Which of these 13 crystals that contain caesium reaches a volume per atom of 39.84 Å³, to within 1.00 Å³? Candidates were calculated one by one, MACE-MPA-0 in MACE. Mean atomic mass is available for all candidates beforehand:

```
candidate            structure  mean atomic mass (u)
Cs2PdI6                 I4/mmm                 126.0
Cs2TlFeF6                Fm-3m                  64.0
CsRbPb2Br6              Pmn2_1                 111.2
Cs2InAgCl6               Fm-3m                  70.1
CsW2P2                  I4/mmm                 112.5
Cs2SnI6                  Fm-3m                 127.3
CsGeBr3       cubic perovskite                  89.1
Cs2LiLuCl6                R-3m                  66.0
CsRbAgAuCl6              F-43m                  73.6
CsLiCl2                 P4/nmm                  52.7
Cs2Rb2Br2O              I4/mmm                  87.5
CsLaTa2O6                Fm-3m                  73.0
Cs2Tl2Br3Cl3              Fmm2                 102.1
```

In crystals that contain caesium, the mean atomic mass and volume per atom have mostly moved together in earlier results: a higher mean atomic mass, a larger volume per atom. That is used to pick the next candidate.

First candidate: Cs2SnI6, with a volume per atom of 48.21 Å³. Since the value is too high, a lower mean atomic mass is needed. CsRbPb2Br6, with 111.2 u, gives 39.62 Å³. This crystal meets the target within the tolerance. Total: two runs.